# Selection of a crystal with a prescribed Young's modulus from crystals that contain scandium

Calculations with PET-OMat-S in UPET are used to find, among 15 crystals that contain scandium, one whose Young's modulus equals 338.5 GPa within 10.0 GPa. One candidate is calculated at a time. For reference, the formation energies of the candidates, taken from earlier calculations, are as follows.

```
candidate    structure  formation energy (eV/atom)
Sc2Ga3InN6        P31m                     -0.7501
Sc5FeN6          P-3m1                     -1.6033
ScAlAs2         P4/mmm                     -0.6991
ScAl2InN4        P-42m                     -1.0498
ScMn6Si3Sn3      P-6m2                     -0.2039
Sc3Al2InN6          C2                     -1.2550
ScTaPd2Ge2         R3m                     -0.5542
Sc4AsP3          Pm-3m                     -1.4601
MgScBiSb        P4/nmm                     -0.3785
Y4ScAs5           I4/m                     -1.5042
ScHfFe4          F-43m                     -0.2964
ScNbGe2           Amm2                     -0.4070
Y2ScInN4          C2/m                     -1.2855
Sc4Au4GeSn3      P-43m                     -0.7453
Sc5Al2N7          R-3m                     -1.7079
```

Earlier results for crystals that contain scandium show that those with a higher formation energy mostly have a lower Young's modulus. This guides the choice of the next candidate.

The search starts with ScAlAs2, which gives 108.6 GPa.

This result is too low. A crystal with a lower formation energy is therefore next. This is Sc5Al2N7, with a formation energy of -1.7079 eV/atom. It gives 353.6 GPa.

On a straight line through the last two points, the target corresponds to a formation energy of approximately -1.6457 eV/atom. The nearest remaining crystal, Sc5FeN6 (-1.6033 eV/atom), gives 344.7 GPa.

This crystal is the one that was sought, and the search ends here.